Search of crystals of space group R3m for a set value of minimum direct gap

A minimum direct gap of 1.343 eV, to within 0.070 eV, is sought among 13 crystals of space group R3m. Each candidate in turn is calculated with PBE+D3(BJ) in VASP. Previous calculations give the formation energy for each of the candidates. These values are set out in the table that follows.

| candidate | formation energy (eV/atom) |
|---|---|
| Sc3InSe3S3 | -1.50 |
| ScAsTe2Se | -0.73 |
| SbAsSe3 | -0.19 |
| AlInPCl | -0.55 |
| SnPbSbP | 0.15 |
| LiNO3 | -0.94 |
| InBiSe3 | -0.45 |
| CaMgPCl | -1.45 |
| HgPbSe2 | -0.15 |
| In2PCl | -0.27 |
| Mo2SeS3 | -0.92 |
| GaInSe2 | -0.49 |
| ScBi2SbS6 | -0.80 |

Earlier results for crystals of space group R3m show that those with a higher formation energy mostly have a smaller minimum direct gap. This trend, which holds for crystals of space group R3m, guides the choice of candidates. For In2PCl, the first candidate, the minimum direct gap comes out at 1.224 eV. This is too low, so the next candidate has a lower formation energy: InBiSe3, with -0.45 eV/atom. It gives 0.771 eV. With InBiSe3 the result moves the wrong way, so the formation energy is only a rough guide. The search continues from here. Since the result falls short of the target, Mo2SeS3 is chosen next for its lower formation energy of -0.92 eV/atom. Its value is 1.329 eV. This is the crystal sought, as its value is close enough to 1.343 eV.